Starting from 10 single layers, candidates were calculated one by one with SCAN in VASP to find one with a minimum direct gap of 3.9 eV, within 0.1 eV.

For each candidate, the mean nearest-neighbour distance from earlier calculations is given here.

| candidate | mean nearest-neighbour distance (Å) |
|---|---|
| CdCl2 | 2.645 |
| GaN | 1.839 |
| InBiTeSe2 | 2.845 |
| PtSe2 | 2.491 |
| Bi2Te2Se | 3.023 |
| PtSnSe4 | 2.536 |
| Bi2Se3 | 2.902 |
| SnO2 | 2.093 |
| SnSe2 | 2.715 |
| ZrHfSe4 | 2.667 |

For single layers, earlier results indicated that the minimum direct gap is mostly smaller where the mean nearest-neighbour distance is larger. This was used to pick candidates.

SnSe2 was taken as the first candidate. Its minimum direct gap was 1.4 eV. This was too low, so a crystal with a smaller mean nearest-neighbour distance came next: SnO2, with a mean nearest-neighbour distance of 2.093 Å. It gave 3.9 eV. With this, the crystal matching 3.9 eV had been found, after two runs.